**Finding the biaxial strain in the (0001) plane at which Si4GeSn3 (R3m) reaches a target mean nearest-neighbour distance**

We determine at what biaxial strain in the (0001) plane the mean nearest-neighbour distance of Si4GeSn3 (R3m) comes to 2.5188 Å within a tolerance of 0.0010 Å. The calculations are carried out with PBE in CP2K 2026.2. Within the present set of calculations, the setting can take only the values -1.6, -0.8, 0, +0.8 and +1.6 %, and values in between are not accessible.

At 0 %, the starting point of the search, the result is 2.5255 Å. As the current result is too high and stretching a crystal usually moves its atoms apart, the search continues on the side this indicates, with -1.6 %. That run gives 2.5110 Å. Drawing a straight line through the two most recent results, we estimate that the target is reached near -0.74 %. We therefore run at -0.8 %, the closest available setting, and obtain 2.5182 Å. That is close enough to the target, so the search stops at this point, having taken three runs.